We are looking for a crystal among 12 crystals that contain silicon whose effective electron mass is 2.29 mₑ to within 0.08 mₑ. The effective electron mass is calculated for one candidate after another, using r2SCAN in the unnamed code. The structures themselves come from an earlier relaxation with PBEsol, not from the method used for the properties.

The following table gives, for each candidate, the band gap found in earlier calculations.

```
candidate,band gap (eV)
Sc2Ga2SiO8 (C2/m),4.044
SiO2 (P6_222),6.231
SiC3O8 (C2),7.559
Zr4SiO10 (R-3m),2.922
Li4Zn2SiGeO8 (Pm),4.165
ZrSiGe2O6 (Pmm2),2.052
Si2SnO6 (C222),3.935
Li4Mg2SiGeO8 (Pm),4.987
SiGe4SnN8 (R3m),2.034
SiGe2PbO8 (Cmm2),1.404
Si2SnC3 (Imm2),1.402
Hf3Si3N8 (R3),3.221
```

Earlier results for crystals that contain silicon show that those with a larger band gap mostly have a larger effective electron mass. We used this to guide our choice of candidates.

1. The first candidate is SiGe4SnN8, and its effective electron mass comes out as 0.42 mₑ.
2. The result is below the target. Following the rule of thumb, we turn to a larger band gap and try SiC3O8 (7.559 eV), which gives 2.30 mₑ.

This crystal fulfils the target of 2.29 mₑ. It is the one we were looking for, found after two runs.